Finding the biaxial strain in the (001) plane that gives Hf2P3I3 (Pm) a chosen density

This section asks what biaxial strain in the (001) plane brings the density of Hf2P3I3 (Pm) to 6.865 g/cm³. A tolerance of 0.010 g/cm³ applies, and the calculations use PBE+D3(BJ) in VASP. Runs can be carried out at -0.8, 0, +0.8 and +1.6 %, and at no other setting.

The initial run is made at 0 % and gives 6.927 g/cm³. The value so far is too high. It is known that stretching a crystal usually lowers its density. The next run therefore uses +1.6 %, which gives 6.800 g/cm³. A straight line through the last two runs reaches the target at about +0.78 %. The nearest available setting is +0.8 %, which gives 6.862 g/cm³. This meets the target of 6.865 g/cm³ within the tolerance. Three runs were needed in total.